Sought: a crystal among 10 crystals that contain sodium with a minimum direct gap of 3.65 eV, to within 0.20 eV. Calculations use r2SCAN in VASP 6.6.1, one candidate after another. The structures used here had earlier been relaxed with PBEsol. The table gives the mean atomic mass, already known, for every candidate.

| candidate | mean atomic mass (u) |
|---|---|
| Na3ScF6 (P2_1/c) | 22.8 |
| NaLaSn2O6 (I-42m) | 49.5 |
| NaH2ClO (Cmcm) | 15.3 |
| NaLaMg4Sb4 (P2/m) | 74.6 |
| NaSbO3 (R-3) | 38.5 |
| NaHO (Pbcm) | 13.3 |
| Na3Bi (Fm-3m) | 69.5 |
| NaInS2 (R-3m) | 50.5 |
| Rb2NaInF6 (Fm-3m) | 42.3 |
| NaLiTa2O6 (R3) | 48.8 |

Among crystals that contain sodium, a higher mean atomic mass mostly goes with a smaller minimum direct gap, according to earlier results. The choice of candidate follows this.

1. The first candidate is NaLaMg4Sb4, and its minimum direct gap comes out as 0.82 eV.
2. That lies below the target. Choosing a lower mean atomic mass leads to NaInS2, at 50.5 u, which gives 2.56 eV.
3. By a straight line through the last two results, the target lies at a mean atomic mass of roughly 35.4 u. Next is NaSbO3 (38.5 u), with a result of 3.58 eV.

This crystal is the one that was looked for, so the search ends here.